This report tracks a search: we vary the strain along [010] under uniaxial stress for Ti4CN3 (Cmmm) until its uniaxial stress reaches 7.739 GPa within 0.900 GPa, calculating with PET-OMAD-S in UPET. At present the workflow accepts just the settings -1.6, -0.8, +0.8 and +1.6 %.

At +0.8 %, the first calculation yields 4.061 GPa. The last run leaves the value too low. It is known that more stretching needs more tensile stress. Accordingly, the next run takes +1.6 %, giving 7.733 GPa. That meets the tolerance, and the search for 7.739 GPa ends here.